Finding the biaxial strain in the (10-10) plane that gives GaN (wurtzite) a chosen band gap

This example asks at which biaxial strain in the (10-10) plane the band gap of GaN (wurtzite) equals 1.65 eV, to within 0.02 eV. We answer it by calculations in Elk with PBEsol. These calculations start from structures that had been relaxed with PBE, not with the method used for the values themselves. Calculations are available only at the following settings: 0, +0.8, +1.6 and +2.4 %.

The first run, at +1.6 %, gives 1.40 eV.

This lies below the target. To learn which way the value moves, we add a run at +2.4 %, and it gives 1.27 eV.

A straight line through the last two runs reaches the target at about +0.06 %. The nearest available setting is 0 %, which gives 1.66 eV.

The result lies within the tolerance, so no further runs are needed.